# A target minimum direct gap among crystals of space group Pm

Which of 8 crystals of space group Pm has a minimum direct gap of 1.76 eV, to within 0.04 eV? The minimum direct gap is calculated with PBE+D3(BJ) in SIESTA, one candidate at a time. Earlier calculations give the volume per atom of each candidate, as listed below.

```
candidate    volume per atom (Å³)
Ga4As3P                     22.70
Hg5PbS6                     26.55
Al8As3P5                    21.46
Si2GeSn3N8                  13.94
Ga8As3P5                    21.58
Al4As3P                     22.49
Na2Sb2TeSe3                 26.77
In8As3P5                    27.10
```

Earlier results for crystals of space group Pm show that those with a larger volume per atom mostly have a smaller minimum direct gap. This guides the choice here, though the rule is drawn from crystals of space group Pm only. Starting with Hg5PbS6, the result is 0.80 eV. The result falls short. Choosing a smaller volume per atom leads to Al8As3P5 (21.46 Å³), which gives 1.76 eV. The crystal matches the target of 1.76 eV, so no further crystals need checking.